This part of the data set records a search for the biaxial strain in the (100) plane that brings the in-plane stress of Na3AsS4 (P-42_1c) to 0.468 GPa, to within 0.100 GPa, using calculations with PBE in GPAW. Runs can be carried out at -2.4, -1.2, +1.2 and +2.4 % and at no other settings.

The initial run is made at -1.2 % and gives -0.575 GPa.

The value so far was too low, and since more stretching needs more tensile stress, the search moved to +1.2 %, which gave 0.526 GPa. With this the search was complete, since the result is within the tolerance.